## Finding the pressure that gives TaAlCo (Cmmm) a target density

Here we search for the pressure that brings the density of TaAlCo (Cmmm) to 10.76 g/cm³ within 0.01 g/cm³, using PBEsol in VASP 6.6.1. The available settings are 0, 1.5, 3 and 4.5 GPa, and no others can be used for a run.

Our first calculation is at 1.5 GPa. It gives 10.69 g/cm³. The value so far is too low. Since pressure raises the density, the next run uses 4.5 GPa, which gives 10.85 g/cm³. The linear estimate from the two latest results is about 2.8 GPa. The closest setting to that is 3 GPa, which gives 10.77 g/cm³. This is close enough to 10.76 g/cm³, so the search is complete after three runs.